For PtSi (Pnma), the pressure was sought at which the volume per atom equals 14.859 Å³ to within 0.040 Å³, using the unnamed plane-wave code with r2SCAN. Of all conceivable settings, runs are possible only at 0, 3, 6 and 12 GPa.

Starting at 0 GPa gave 15.075 Å³. As the result is too high and pressure lowers the volume per atom, the search was moved accordingly. With 6 GPa, 14.639 Å³ was obtained. A straight line through the last two runs reaches the target at about 3.0 GPa. The nearest available setting, 3 GPa, gave 14.847 Å³. The required value of 14.859 Å³ is reproduced within the tolerance. No further settings were tried.